I look for the biaxial strain in the (001) plane that gives TiPtSi (half-Heusler) a mean nearest-neighbour distance of 2.5501 Å, within 0.0007 Å. Method: PW91, run in GPAW 26.7.0. The available settings are -2.4, -1.6, -0.8 and 0 %, and nothing in between.

I start at 0 %. It gives 2.5557 Å. So far the result is too high. I know that stretching a crystal usually moves its atoms apart. That points to -0.8 %, and there I got 2.5505 Å. That meets the target of 2.5501 Å, and I end the search.